### Search over biaxial strain in the (111) plane for a target mean nearest-neighbour distance of ZnCuRh4O8 (F-43m)

The aim was to find the biaxial strain in the (111) plane at which the mean nearest-neighbour distance of ZnCuRh4O8 (F-43m) reached 2.0245 Å, within 0.0020 Å. This was answered with PBE calculations in VASP 6.6.1. Only the settings -3.6, -2.4, -1.2 and 0 % were available for the runs.

The first run, at 0 %, gave 2.0387 Å. Because stretching a crystal usually moves its atoms apart and the value so far was too high, the setting -2.4 % was tried next. It gave 2.0203 Å. With the target between the values at -2.4 % and 0 %, the next run was placed at -1.2 %. It gave 2.0295 Å. The search stopped here with no setting inside the tolerance. The target, 2.0245 Å, lay between the results of the adjacent settings -2.4 % and -1.2 %, and neither was within the tolerance. Of the two, -2.4 % was closer, with 2.0203 Å. A straight line between the results met the target at about -1.9 %.